**ZnPt3O6 (Cmmm): setting the volume per atom by changing the share of O replaced by S**

For ZnPt3O6 (Cmmm), the share of O replaced by S is changed until the volume per atom is 13.1 Å³, within 0.4 Å³. All runs are done with SevenNet-0 in SevenNet. Only the values 0, 16.7, 66.7, 83.3 and 100 % can be sampled in the calculations.

The first run, at 83.3 %, gives 18.1 Å³. Too high so far. To find the direction, a second run is made at 100 %, giving 18.7 Å³.

The direction was wrong. A run on the other side, at 66.7 %, gives 16.0 Å³. A linear estimate from the last two runs puts the target near 31 %. The closest setting is 16.7 %. It gives 12.9 Å³. The value is within the tolerance. No further runs are needed. The search took four runs.